### Searching crystals with the cubic perovskite structure that contain fluorine for a given elastic constant C12

Out of 9 crystals with the cubic perovskite structure that contain fluorine, we want the one with an elastic constant C12 of 43 GPa, give or take 1 GPa. Each candidate gets its own PBEsol run in Quantum ESPRESSO.

The table below shows the formation energy for each candidate. We have these from earlier calculations.

```
candidate	formation energy (eV/atom)
NaZnF3	-2.43
KBaF3	-2.92
KCdF3	-2.40
CsHfF3	-2.39
RbZnF3	-2.55
BaNaF3	-3.27
CsPbF3	-2.50
CsCdF3	-2.45
LiZnF3	-2.32
```

In crystals with the cubic perovskite structure that contain fluorine, earlier results link the two. A higher formation energy mostly means a higher elastic constant C12. We let that steer the choice. First candidate: CsPbF3. Result: 20 GPa. Below target. Next is LiZnF3, whose formation energy is higher, at -2.32 eV/atom. We get 50 GPa. Draw a straight line through the last two results. Target at a formation energy of about -2.36 eV/atom. So we take CsHfF3, whose formation energy is -2.39 eV/atom. That gives 42 GPa. That is within the tolerance of the target. So we have found it, after three runs.